The aim here is to find the biaxial strain in the (001) plane at which HfTiPb2O6 (P4mm) has a mean nearest-neighbour distance of 2.065 Å, within 0.002 Å. The mean nearest-neighbour distance was calculated with PET-OMat-S in UPET. Only the settings -2, -1, 0, +1 and +2 % are accessible in these calculations.

At −2 %, the first calculation yields 2.039 Å. At this point the value is too low. It is known that stretching a crystal usually moves its atoms apart. Following this, we chose 0 %, which gives 2.059 Å. Fitting a straight line to the last two points gives an estimate of about +0.6 %. The next run is at the nearest available setting, +1 %, and gives 2.068 Å. The search ends without a setting that satisfies the tolerance. Although the target of 2.065 Å falls between the results at 0 % and +1 %, both miss it by more than the tolerance. The nearer result is that of +1 %, at 2.068 Å, and interpolating linearly gives about +0.7 %.